Search over strain along [110] under uniaxial stress for a target transverse strain in Ba2ZrTiO6 (P4/mmm)

Goal: find the strain along [110] under uniaxial stress at which the transverse strain of Ba2ZrTiO6 (P4/mmm) reaches 0.23 %, within 0.04 %. We run rigid-ion Morse calculations in LAMMPS 22 Jul 2025. The only settings we can calculate are -1.5, -0.75, +0.75 and +1.5 %.

We begin with +0.75 %, which yields -0.19 %. So far the value is too low, and a crystal that is stretched in one direction usually shrinks across it. This points to -1.5 % as the next setting. It gives 0.40 %. From the last two runs a straight line gives roughly -0.85 %. We take -0.75 % as the nearest setting. Result: 0.20 %. The result falls within the tolerance, and the search ends.